This search targets a band gap of 1.62 eV, within 0.01 eV, for AlIn5P6 (Cm), varying the strain along [001] under uniaxial stress. All runs use HSE06@PBE in GPAW. Prior to these calculations, the structures were relaxed with PBEsol. Calculations are available only at the following settings: -3, -2, -1 and 0 %.

Starting at -1 %, the calculation returns 1.70 eV. The result exceeds the target. To establish the direction, a second run is made at -2 %. It gives 1.66 eV.

The linear estimate from the last two runs is about -3.0 %. The run is made at -3 %, the nearest available setting, and gives 1.62 eV. The run at -3 % gives 1.62 eV, which meets the target of 1.62 eV. The search took three runs.